**Finding a target minimum direct gap among crystals of three elements**

Using LAK in VASP, I calculate the minimum direct gap of 11 crystals of three elements one by one until one comes to 2.4 eV, within 0.1 eV. Before these calculations, I relaxed the crystal structures with a different method, PBE.

Below is the mean atomic mass of all candidates, known before the search.

| candidate | structure | mean atomic mass (u) |
|---|---|---|
| K4ZnP2 | R-3m | 41 |
| BaZrO2 | R3m | 65 |
| MgGeO3 | I4/mcm | 29 |
| MgSnN2 | Ima2 | 43 |
| TaSbO5 | Pmc2_1 | 55 |
| ZnCdO2 | P-4m2 | 52 |
| MoTe2O9 | P-3m1 | 41 |
| GeSnO4 | I4_1/a | 43 |
| Sc2GaN3 | Immm | 34 |
| Ga5As4P | R3m | 68 |
| InB3O6 | C2 | 24 |

For crystals of three elements, a higher mean atomic mass has mostly gone with a smaller minimum direct gap in earlier results, and this guides my choice.

I start with MgGeO3. The calculation gives 3.1 eV.

This is too high, so I take a crystal with a higher mean atomic mass next: Sc2GaN3, whose mean atomic mass is 34 u. It gives 2.4 eV.

That fits 2.4 eV within the tolerance, and the search ends after two runs.